This section searches 10 point defects in crystals that contain silicon for a maximum gap near the Fermi level of 1.40 eV ± 0.20 eV. Calculations use PBE in CP2K 2026.2, one candidate at a time.

For each candidate, the distance to the site's neighbours from earlier calculations is listed below.

| candidate | crystal structure | defect | mean distance to neighbours (Å) |
|---|---|---|---|
| HfPtSi | half-Heusler | 25% Co | 2.515 |
| Si5GeN8 | Pm | S-doped, cell of 28 atoms | 2.218 |
| Cd4SiSnO8 | F-43m | 25% Al | 2.061 |
| Si8Ge3C5 | P-4 | As-doped, cell of 32 atoms | 2.405 |
| SiGeN2O | P2_1 | 12.5% S | 2.318 |
| Si | diamond | 3.12% P | 2.354 |
| TiPtSi | I-4m2 | 25% Ta, −0.8% biaxial strain in the (001) plane | 2.562 |
| HfSiO4 | F-43m | Al-doped, cell of 24 atoms | 1.755 |
| SiO2 | P4_2/mnm | Al-doped, cell of 48 atoms | 1.872 |
| Si3Ge3N8 | Pm | Sb-doped, cell of 28 atoms | 2.068 |

Earlier results for point defects in crystals that contain silicon show that those with a larger distance to the site's neighbours mostly have a smaller maximum gap near the Fermi level. This guides the choice of candidates.

The search starts with S-doped Si5GeN8, which gives 2.02 eV. Since the value is above the target, SiGeN2O with 12.5% S is chosen for its larger distance to the site's neighbours (2.318 Å). Result: 1.42 eV. This crystal is the one that was looked for.